Calculations with PET-OMat-S in UPET were used to find the share of Ge replaced by Sn at which the shear modulus of Si3Ge (R3m) is 51.1 GPa, within 0.8 GPa. Only 0, 33.3, 66.7 and 100 % can be run, and nothing in between.

At 66.7 % the result is 46.3 GPa. That is too low, and one run does not show which direction helps, so I ran 33.3 % as well: 51.3 GPa. This meets the target within the tolerance. Total: two runs.